### GaTe (single layer): setting the minimum direct gap through the choice of biaxial strain in its plane

To find the biaxial strain in its plane at which GaTe (single layer) has a minimum direct gap of 1.64 eV (within 0.02 eV), I ran a series of WC calculations in FLEUR. The crystal structures had been relaxed with PBE before these calculations. Calculations can only be run at the following settings: -0.75, 0, +0.75 and +1.5 %.

At +1.5 %, the calculation gives 1.35 eV.

With the first run at the end of the available range giving a value that is too low, all remaining settings lie on one side of it. Of these, 0 % is tried next and gives 1.63 eV. This agrees with 1.64 eV within the tolerance, so no further runs are needed.